We look for a crystal with an electron affinity of 4.61 eV, give or take 0.10 eV, among 14 films with (11-20) faces. The electron affinity is computed for one candidate after another, with vdW-DF-cx in SIESTA. Before these calculations, all structures were relaxed with PBE.

The table below lists the band gap for each candidate, taken from earlier calculations.

| candidate | crystal structure | film | band gap (eV) |
|---|---|---|---|
| ZnBe3Te2S2(11-20) | R3m | 7.7 Å | 2.214 |
| Ga3AsP2(11-20) | P3m1 | 7.9 Å | 1.196 |
| MgZn2Te3(11-20) | P3m1 | 8.9 Å | 2.184 |
| Ga2InAs3(11-20) | P3m1 | 6.3 Å | 0.478 |
| GaInSb2(11-20) | P3m1 | 4.5 Å | 1.397 |
| AlN(11-20) | wurtzite | 9.4 Å | 3.009 |
| BaSrO2(11-20) | R-3m | 5.7 Å | 0.954 |
| Al3In2N5(11-20) | – | 8 Å, In at the surface | 0.962 |
| CdHgSeS(11-20) | P3m1 | 6.5 Å | 1.659 |
| Sc2Al3N5(11-20) | – | 8 Å, Sc at the surface | 2.297 |
| GaInN2(11-20) | R3m | 10.2 Å | 0.658 |
| Zn2CdHgS4(11-20) | P3m1 | 10.0 Å | 1.671 |
| Al4SiC2(11-20) | R-3m | 7.1 Å | 0.281 |
| CsRbICl(11-20) | R3m | 10.2 Å | 3.791 |

For films with (11-20) faces, earlier calculations suggest that the band gap and the electron affinity tend to move in opposite directions: a larger band gap mostly means a smaller electron affinity. That guides which candidate to try.

The first candidate is Al3In2N5(11-20), and its electron affinity comes out as 3.96 eV. Too low a value calls for a smaller band gap. The candidate Ga2InAs3(11-20), with 0.478 eV, is calculated next and gives 4.52 eV. This crystal meets the requirement, which finishes the search after two runs.